Using PBE in VASP, we calculate the ionisation energy of 9 films with (100) faces that contain arsenic one at a time until one reaches 5.36 eV, within 0.02 eV. As a starting point, the following table gives the band gap of each candidate, taken from earlier calculations.

```
candidate        crystal structure   film  band gap (eV)
AlIn2SbAs2(100)               Imm2  6.5 Å            0.3
In5SbAs2P2(100)               Imm2  8.7 Å            0.9
Al2GaAs2P(100)               I-4m2  4.0 Å            1.8
BAsO4(100)                     I-4  4.6 Å            2.7
Al4GaAs5(100)                 Imm2  6.1 Å            0.3
CuAgAs2S2(100)              Pmn2_1  3.9 Å            0.4
AlIn2As3(100)                I-4m2  6.4 Å            0.4
In5Sb2As3(100)                Imm2  4.5 Å            1.3
AlGa2As3(100)                I-4m2  4.1 Å            1.6
```

Among films with (100) faces that contain arsenic, a larger band gap has mostly gone together with a higher ionisation energy in earlier results, and the search makes use of this.

We begin with In5Sb2As3(100), for which the calculation gives 4.98 eV. As the value is too low, the next candidate should have a larger band gap. For Al2GaAs2P(100), with 1.8 eV, the calculation gives 5.49 eV. A linear estimate from the last two results suggests a band gap near 1.7 eV. The closest remaining candidate is AlGa2As3(100), with 1.6 eV, which yields 5.36 eV. The search thus ends with this crystal, which matches the target of 5.36 eV within the tolerance. In total it took three runs.